For MgZn3O4 (Pm), we look for the share of Zn replaced by Cd at which the volume per atom comes to 11.90 Å³, within 0.20 Å³. Each run is a calculation with PBEsol in VASP 6.6.1. Calculations are available only at the following settings: 0, 16.7, 50, 83.3 and 100 %.

A first run at 83.3 % yields 14.49 Å³. This lies above the target. To learn which way the value moves, we add a run at 50 %, and it gives 13.38 Å³.

From a straight line through the two most recent results, the target lies at about 6 %. So the next run is at 0 %, the nearest available setting. It gives 11.84 Å³. The result lies within the tolerance, so no further runs are needed.